## Choosing the pressure that gives Al (fcc) a wanted volume per atom

This search concerns Al (fcc) and its volume per atom. The target is 14.546 Å³, with a tolerance of 0.070 Å³. The setting to vary is the pressure, and the runs use r2SCAN in GPAW 26.7.0. Calculations are available only at 0, 2.5, 5 and 10 GPa.

A first calculation at 0 GPa yields 15.941 Å³. The last value was too high. It is known that pressure lowers the volume per atom. We therefore try 5 GPa. With this setting the result is 15.189 Å³.

A linear estimate from the last two runs puts the target near 9.3 GPa. The closest setting that can be used is 10 GPa. The run there gives 14.589 Å³. This value is close enough to 14.546 Å³. The search ends after three runs.